For 15 crystals that contain gallium, a minimum direct gap of 1.9 eV is sought, within 0.1 eV. One candidate at a time is calculated, using optB88-vdW in VASP. The crystal structures were relaxed beforehand with PBEsol. This is a different method.

Known values of mean atomic mass are given for all candidates in the following table.

```
candidate           mean atomic mass (u)
AlGaO3 (C2/m)                         29
Ga5As3P2 (R3m)                        64
Al3GaO6 (R-3)                         25
ScGaO3 (R3c)                          33
ScGaO3 (C2/m)                         33
Al2GaInO6 (Cm)                        33
Ga2InBiO6 (R3)                        56
Sc2AlGaO6 (P-6m2)                     28
GaAgO2 (P6_3/mmc)                     52
GaAlAs2 (R3m)                         62
GaAlN2 (P4/mmm)                       31
LiGaW2O8 (P2/c)                       48
Ga2Tl2Te3Se (Fmm2)                   126
Sc3GaN4 (R-3m)                        33
AlGa2InO6 (R3)                        38
```

Earlier results are available for crystals that contain gallium. They show that those with a higher mean atomic mass mostly have a smaller minimum direct gap, and the candidates are chosen accordingly.

For Al3GaO6, taken first, a minimum direct gap of 4.9 eV is found. Too high a value is found. Next comes Ga5As3P2, whose mean atomic mass is higher, at 64 u. The result is 0.7 eV. The target is placed at a mean atomic mass of about 53 u by a straight line. The nearest candidate left is GaAgO2, with 52 u. It gives 1.9 eV. The target of 1.9 eV is met by this crystal. The search stops here.